# Control of density in Ge2Sn4Te3Se3 (P2/m) by pressure

At which pressure does the density of Ge2Sn4Te3Se3 (P2/m) reach 6.893 g/cm³, within 0.040 g/cm³? This is answered by calculations with LDA in CP2K 2026.2. Only the settings 0, 2, 4 and 8 GPa can be computed.

The search starts at 0 GPa. The result there is 6.470 g/cm³. The current value is too low, and pressure raises the density. Accordingly, 2 GPa is chosen next. It gives 6.694 g/cm³. From a linear estimate based on the last two runs, the target should be reached at roughly 3.8 GPa. The nearest available setting is 4 GPa, so the next run is made there. It gives 6.897 g/cm³. This meets the target of 6.893 g/cm³ within the tolerance. The search is complete.